At which pressure does the lattice parameter a of Mg2TiGeO6 (R3) come to 5.03 Å, give or take 0.01 Å? We answer this with rigid-ion Morse runs in LAMMPS 22 Jul 2025. The available settings are limited to 0, 5, 10, 15 and 20 GPa, and the answer must be sought among these.

We started at 10 GPa and got 4.96 Å.

With the value too low and knowing that pressure usually shortens the lattice parameters, we step over to 5 GPa. That run gives 4.99 Å.

From a straight line through the two latest results, the target should be near −1.7 GPa. At 0 GPa, the closest option, the result is 5.03 Å.

This falls within the tolerance of the target, and the search ends after three runs.